Our task is to find, among 10 films that contain fluorine, a crystal whose ionisation energy equals 7.190 eV within 0.200 eV. Calculations with PBEsol in GPAW 26.7.0 are carried out for one candidate at a time.

Earlier calculations provide the band gap for every candidate. These values are collected below.

| candidate | crystal structure | film | band gap (eV) |
|---|---|---|---|
| Sr2Zn2AsPF2(100) | – | 8 Å, P at the surface | 1.16 |
| YOF(0001) | R-3m | 18.8 Å | 4.68 |
| CaF2(001) | Pnma | 13.9 Å | 6.56 |
| BaCdPF(100) | P4/nmm | 8.6 Å | 1.16 |
| Na2HF(110) | P4/mmm | 9.4 Å | 3.68 |
| ZrNF(110) | half-Heusler | 9.1 Å | 2.87 |
| Al4N3F3(100) | C2 | 8.1 Å | 1.49 |
| Si3F(0001) | – | 10 Å, H-capped, F at the surface | 0.56 |
| NaBF4(001) | Cmcm | 13.7 Å | 7.71 |
| CsF(110) | rock salt | 12.6 Å | 4.46 |

Since earlier results for films that contain fluorine show that a larger band gap mostly accompanies a higher ionisation energy, we let the band gap guide the choice.

The first candidate is ZrNF(110). Its ionisation energy comes out as 4.901 eV. Since the value is too low, the next candidate should have a larger band gap. We choose CaF2(001) (6.56 eV), which gives 7.670 eV. The value lies above the target, which points to a crystal with a smaller band gap. For YOF(0001), with 4.68 eV, the result is 6.443 eV. The closest result of the search was 7.670 eV, obtained for CaF2(001). It does not complete the exercise, however. The rule applied throughout, combined with the results so far, confines the wanted band gap to the interval from 4.68 eV to 6.56 eV, and no untried candidate has a value there. After three runs, the search is ended without a crystal being found.